**Screening crystals of space group P6_3/mmc that contain oxygen for minimum direct gap**

The aim is a crystal among 8 crystals of space group P6_3/mmc that contain oxygen whose minimum direct gap is 5.03 eV, within 0.09 eV. The minimum direct gap is obtained with G0W0@PBEsol in VASP for one candidate after another. All calculations use crystal structures relaxed previously with PBEsol.

The table lists the known mean atomic mass of every candidate.

```
candidate  mean atomic mass (u)
LiInO2                    38.44
ScGaO3                    32.54
ScAuO2                    68.48
GaInO3                    46.51
LiNbO2                    32.96
ScInO3                    41.55
MgO                       20.15
Sc2SO2                    30.79
```

For crystals of space group P6_3/mmc that contain oxygen, earlier results link the mean atomic mass to the minimum direct gap: where the mean atomic mass is higher, the minimum direct gap is mostly smaller. The choice of candidates follows this.

1. The first candidate is ScAuO2, with a minimum direct gap of 2.87 eV.
2. The target lies above this value, so LiInO2, at a lower mean atomic mass of 38.44 u, is calculated next: 3.28 eV.
3. The result falls short of the target. MgO, whose mean atomic mass is lower at 20.15 u, follows and gives 5.68 eV.
4. The last two results, joined by a straight line, point to a mean atomic mass of about 25.10 u. Sc2SO2, at 30.79 u, is the closest left and gives 4.17 eV.

Expected range for the mean atomic mass: 20.15 u to 30.79 u, from the results so far and the search rule. Target: 5.03 eV. No untried candidate falls inside this range. Nearest computed value: 5.68 eV, for MgO.